The maximum zone-centre phonon frequency without LO shift of GaAlP2 (R3m) should come to 420.8 cm⁻¹, within 0.9 cm⁻¹. I search over the biaxial strain in the (0001) plane, with PBEsol in VASP 6.6.1. The available settings are 0, +1.2, +2.4 and +3.6 %, and nothing in between.

First run, at 0 %: 437.5 cm⁻¹. Since the first run sat at an extreme setting and gave too high a value, only one direction is left to search. The next run used +1.2 %. It gave 426.5 cm⁻¹. Right direction, but not far enough. I go on to +2.4 %. It gives 420.3 cm⁻¹. This result is within the tolerance, so no further runs are needed.

Below are all runs, in the order in which I ran them.

\begin{tabular}{lr}
\hline
strain (\%) & max. phonon at Γ, no LO shift (cm⁻¹) \\
\hline
0 & 437.5 \\
1.2 & 426.5 \\
2.4 & 420.3 \\
\hline
\end{tabular}